## Matching a target band gap within crystals that contain tellurium

One candidate at a time, HSE12 runs in VASP look for a crystal among 9 crystals that contain tellurium with a band gap of 1.230 eV, within 0.060 eV. Relaxation of the structures was done earlier with HSE06, not with the method used here.

Known mean atomic mass of the candidates:

| candidate | mean atomic mass (u) |
|---|---|
| Ga2TeSe2 (P1) | 85.0 |
| AuSbTe (C2/c) | 148.8 |
| InCuTeS (Cc) | 84.5 |
| ZnAlSbTe (R3m) | 85.4 |
| Ge2Bi2Te5 (Cm) | 133.5 |
| InCuTe2 (I-42d) | 108.4 |
| In2CuAgTe2Se2 (C2) | 101.8 |
| Al2TeSe2 (P1) | 67.9 |
| GeTe (R3m) | 100.1 |

For crystals that contain tellurium, earlier results suggest that the band gap is mostly smaller where the mean atomic mass is higher, so the choice follows the mean atomic mass.

The search starts with Al2TeSe2, which gives 3.204 eV. This is too high. The next candidate should have a higher mean atomic mass. Ge2Bi2Te5, at 133.5 u, gives 0.490 eV. A straight line through the last two results puts the target at a mean atomic mass of about 115.6 u. Of those left, InCuTe2 comes nearest (108.4 u) and gives 1.312 eV. Search closed without a match. The results so far and the search rule place the wanted crystal at a mean atomic mass between 108.4 u and 133.5 u, but none of the untried candidates falls in that range. The closest result was that of InCuTe2, at 1.312 eV.